# A crystal with the target maximum zone-centre phonon frequency without LO shift among crystals of three elements

To find which of 15 crystals of three elements has a maximum zone-centre phonon frequency without LO shift of 515.1 cm⁻¹ within 20.0 cm⁻¹, I calculated the candidates one by one with MACE-MPA-0 in MACE 0.3.16. Each candidate's mean nearest-neighbour distance was already available from earlier calculations. I list them here.

| candidate | structure | mean nearest-neighbour distance (Å) |
|---|---|---|
| Si2SnC3 | P3m1 | 1.9327 |
| FeRu2Si | Heusler | 2.5627 |
| ZrWC2 | P3m1 | 2.1096 |
| Ti2CuIr | P4/mmm | 2.6686 |
| TaNbCo4 | F-43m | 2.5199 |
| Ni3PdGe4 | Pm | 2.3965 |
| NiReGe | half-Heusler | 2.4442 |
| CoNi3Ag4 | R3m | 2.6567 |
| Cr6CoCu | P-6m2 | 2.4211 |
| Pt3Ir5Si4 | P3m1 | 2.4335 |
| GeSn2N4 | P2_1/m | 1.9321 |
| Ga2BiSb | R3m | 2.7023 |
| CoNiB | Fmmm | 2.1210 |
| TiSi2O6 | C222 | 1.6474 |
| NbNiPt | Imm2 | 2.7164 |

Earlier results for crystals of three elements show that those with a larger mean nearest-neighbour distance mostly have a lower maximum zone-centre phonon frequency without LO shift. I used this to guide the choice of the next candidate.

The first candidate is TiSi2O6, whose maximum zone-centre phonon frequency without LO shift comes out as 1097.7 cm⁻¹. Because this is too high, I picked Ni3PdGe4 next, with a larger mean nearest-neighbour distance (2.3965 Å). The calculation yields 250.1 cm⁻¹. Drawing a straight line through the two most recent results gives a mean nearest-neighbour distance of roughly 2.1623 Å. I therefore calculated CoNiB (2.1210 Å), the nearest candidate left, and obtained 510.8 cm⁻¹. The search therefore ends here, with this crystal as the one sought.